The aim is to find the pressure at which the density of H2C6S2I2O (P-1) reaches 3.679 g/cm³, to within 0.030 g/cm³. This is answered with PET-MAD-S 1.6+D3(BJ) calculations in UPET. Calculations can be run only at the following settings: 0, 1.5, 3 and 4.5 GPa.

Run one is made at 0 GPa and gives 3.029 g/cm³. The value so far is too low. Since pressure raises the density, the next setting lies on the side this indicates, and 1.5 GPa gives 3.326 g/cm³. Fitting a straight line to the last two results puts the target at roughly 3.3 GPa. The closest setting that can be used is 3 GPa, and it gives 3.521 g/cm³. A straight line through the last two runs reaches the target at about 4.2 GPa. The nearest available setting is 4.5 GPa, which gives 3.676 g/cm³. With this the target of 3.679 g/cm³ is met to within tolerance, and no further runs are needed.

A summary of the runs, in the order in which they were undertaken, is given in the following table.

```json
[
  {"pressure (GPa)": 0, "density (g/cm³)": 3.029},
  {"pressure (GPa)": 1.5, "density (g/cm³)": 3.326},
  {"pressure (GPa)": 3, "density (g/cm³)": 3.521},
  {"pressure (GPa)": 4.5, "density (g/cm³)": 3.676}
]
```